## Which of the films with (110) faces meets the electron affinity requirement

The task is to find which of 11 films with (110) faces has an electron affinity of 2.582 eV, within 0.090 eV. We calculate the electron affinity one candidate at a time with WC in Quantum ESPRESSO. We relax all structures with PBE before these calculations.

Earlier calculations supply the band gap for every candidate. The table collects these values.

```
candidate	crystal structure	film	band gap (eV)
LiAgSi4N6(110)	–	9 Å, Ag at the surface	1.88
InP(110)	zinc blende	12.6 Å	0.92
NaLiSi4N6(110)	–	9 Å, Na at the surface	3.11
Y2Si2O7(110)	–	11 Å, O at the surface	4.22
InN(110)	zinc blende	3.6 Å	1.14
LiCuSi4N6(110)	–	9 Å, Cu at the surface	2.57
TiO2(110)	I4_1/amd	5.4 Å	2.83
SiGe(110)	zinc blende	11.9 Å, H-capped	0.94
Y2Si2SO6(110)	–	11 Å, S at the surface	4.12
BP(110)	zinc blende	9.6 Å	0.43
Y2Si2SeO6(110)	–	11 Å, Se at the surface	3.84
```

Within films with (110) faces, a larger band gap mostly means a smaller electron affinity, as earlier results show. This trend steers the selection.

Starting with InP(110), we obtain 4.255 eV.

The result exceeds the target. We move to a larger band gap and take TiO2(110) (2.83 eV), which yields 4.440 eV.

Contrary to the guiding rule, TiO2(110) lands further from the target. The band gap does not decide the outcome alone, and we go on. To bring the value down, we pick a crystal with a larger band gap, Y2Si2O7(110) at 4.22 eV. It gives 2.098 eV.

The straight line through the two latest results hits the target near a band gap of 3.93 eV. Y2Si2SeO6(110), at 3.84 eV, is the nearest remaining choice and returns 2.625 eV.

The target of 2.582 eV is met by Y2Si2SeO6(110) at 2.625 eV. The search takes four runs.